This entry documents a search for the strain along [100] under uniaxial stress at which La2LuYO6 (Pm) attains a volume per atom of 15.128 Å³ (tolerance 0.020 Å³), using PBE in VASP. Calculations are available only at the following settings: -3, -1.5, 0, +1.5 and +3 %.

The search begins at 0 %, where the result is 14.888 Å³.

As stretching a crystal usually gives it more volume, and the value obtained so far was too low, the search continued with +1.5 %. The result was 15.001 Å³.

On a straight line through the last two results, the target lies at approximately +3.2 %. At +3 %, the closest available setting, the value is 15.119 Å³.

With this result the target of 15.128 Å³ is met within the tolerance, and the search ends.